Which of 10 crystals that contain strontium has an elastic constant C11 of 84 GPa, within 10 GPa? To answer this, the elastic constant C11 is calculated with SevenNet-l3i5 in SevenNet 0.13.0 for one candidate after another.

For each candidate, the formation energy has been calculated before. These values are collected in the table below.

| candidate | structure | formation energy (eV/atom) |
|---|---|---|
| SrNbO3 | cubic perovskite | -2.7603 |
| Sr2SbCl | P4/mmm | -1.5993 |
| Sr3ZrNb2O9 | P-3m1 | -2.8863 |
| Sr3Zr2SnO9 | P4/mmm | -2.8584 |
| Sr2NbAlO6 | P4/mmm | -2.8965 |
| Sr3Ga | Fm-3m | -0.0195 |
| SrNb2PbO6 | P4/mmm | -2.3493 |
| Sr2Cd5Ag5 | P-6m2 | -0.2262 |
| BaSr2HfTi2O9 | P-3m1 | -3.1956 |
| BaSrIrO4 | I4mm | -1.8875 |

Among crystals that contain strontium, a higher formation energy has mostly gone together with a lower elastic constant C11 in earlier results, and the search uses this to choose the next candidate.

1. First, Sr3Ga is calculated, giving 16 GPa.
2. Since the value is too low, the next choice is Sr2Cd5Ag5, with a lower formation energy of -0.2262 eV/atom. The result is 66 GPa.
3. This is too low, so the next candidate has a lower formation energy: Sr2SbCl, whose formation energy is -1.5993 eV/atom. It gives 68 GPa.
4. The result is below the target. We therefore move to a crystal with a lower formation energy, namely BaSrIrO4 (-1.8875 eV/atom), which gives 210 GPa.

Summary of the search: no match was found. The formation energy of the wanted crystal is expected to lie between -1.8875 eV/atom and -1.5993 eV/atom, based on the values obtained so far and the selection rule. The untried candidates all fall outside this range. The closest computed value is 68 GPa, for Sr2SbCl.